Among 12 crystals that contain rubidium, one with a bulk modulus of 16 GPa is sought. The tolerance is 1 GPa. Candidates are calculated one after another with PET-OMAD-S in UPET 0.3.1.

Earlier calculations give the mean nearest-neighbour distance for every candidate. They are listed below.

```
candidate,structure,mean nearest-neighbour distance (Å)
Rb2IBr,P4/mmm,3.55
RbW2O6,Fm-3m,2.03
Rb6Te2Se,Immm,3.51
Rb4TiSe4,P-43m,2.84
RbSb2,cubic Laves,3.41
Rb4I3Br,Pm-3m,3.60
CsRb3Pd2C4,Cm,2.17
Rb2PtC2,P-3m1,2.15
Rb2TiBr2Cl4,Imm2,2.65
Rb2NaRhF6,Fm-3m,2.21
Cs3Rb3IBr2Cl3,Cmm2,3.47
Rb2SeBr6,Fm-3m,2.82
```

Among crystals that contain rubidium, a larger mean nearest-neighbour distance mostly goes with a lower bulk modulus. The search uses this to pick candidates. Candidate 1 is RbW2O6, with a bulk modulus of 222 GPa. Too high a value calls for a larger mean nearest-neighbour distance. The next candidate is Rb4I3Br, at 3.60 Å. The result is 10 GPa. A linear estimate from the last two results gives a mean nearest-neighbour distance of about 3.56 Å. The closest remaining candidate is Rb2IBr, with 3.55 Å. Its result is 12 GPa. The value is below the target. The next candidate should have a smaller mean nearest-neighbour distance. Rb6Te2Se has 3.51 Å, and it gives 13 GPa. The result is too low. So the search turns to a smaller mean nearest-neighbour distance. The choice is Cs3Rb3IBr2Cl3, at 3.47 Å. Its result is 16 GPa. The tolerance is met. The search ends after five runs.